**Matching a target surface energy across films with (11-20) faces that contain ruthenium**

We search 11 films with (11-20) faces that contain ruthenium for one with a surface energy of 1.390 J/m², within 0.050 J/m², and calculate each candidate in turn with PET-OMat-S in UPET.

Earlier calculations give the mean nearest-neighbour distance for every candidate, as the following table shows.

```
candidate          crystal structure   film  mean nearest-neighbour distance (Å)
Al4CoRu(11-20)                  R-3m  4.1 Å                               2.3803
NiRuGe4(11-20)                  R-3m  6.1 Å                               2.4615
NiCuRu2(11-20)                  R-3m  7.8 Å                               2.5016
Al4CuRu(11-20)                  R-3m  4.1 Å                               2.4584
Co2RhRu2(11-20)                  R3m  7.8 Å                               2.4818
RuW(11-20)                      R-3m  4.1 Å                               2.5301
RuMo(11-20)                  WC type  8.3 Å                               2.6091
Ni2Ru2SiGe(11-20)               P3m1  4.1 Å                               2.4256
AgRu(11-20)                  WC type  4.0 Å                               2.5797
PtRu(11-20)                  WC type  6.9 Å                               2.6057
Al4NiRu(11-20)                  R-3m  8.1 Å                               2.4404
```

Among films with (11-20) faces that contain ruthenium, a larger mean nearest-neighbour distance mostly goes with a higher surface energy, according to earlier results. This guides which candidate we try.

1. Our first calculation, for RuW(11-20), yields 2.589 J/m².
2. Too high, so we pick Al4CoRu(11-20), with a smaller mean nearest-neighbour distance of 2.3803 Å, and get 1.381 J/m².

So this crystal is the one we look for, found after two runs.